## Screening of crystals of two elements by refractive index

A search was made among 11 crystals of two elements for a refractive index of 2.475, within 0.050, with each candidate calculated in turn using r2SCAN+D3(BJ)-ATM in the unnamed plane-wave code.

Previously calculated values of the band gap for the candidates were as follows.

```
candidate,structure,band gap (eV)
HfO2,P2_1/c,4.60
GaP,wurtzite,1.77
HfS2,P2_1/c,1.20
CdS,wurtzite,1.66
ZnSe,P4_2/mnm,2.06
GaSe,P6_3mc,1.49
LaCl3,P6_3/m,4.39
BaC2,C2/m,2.41
Y2O3,R-3c,5.06
CdCl2,R-3m,4.17
SiO2,P1,6.55
```

Earlier results for crystals of two elements showed that those with a larger band gap mostly had a lower refractive index, and this guided the choice of candidates. The search began with GaP, which gave a refractive index of 3.024. The value lay above the target, so the search moved to a larger band gap. For CdCl2, with 4.17 eV, the calculation gave 1.800. A linear estimate based on the last two results gave a band gap of about 2.85 eV. The candidate BaC2, with 2.41 eV, was closest and resulted in 1.841. As the value fell short of the target, the next candidate was ZnSe, whose band gap was smaller at 2.06 eV. The result was 2.454. With this result the search was complete, as the crystal met the target.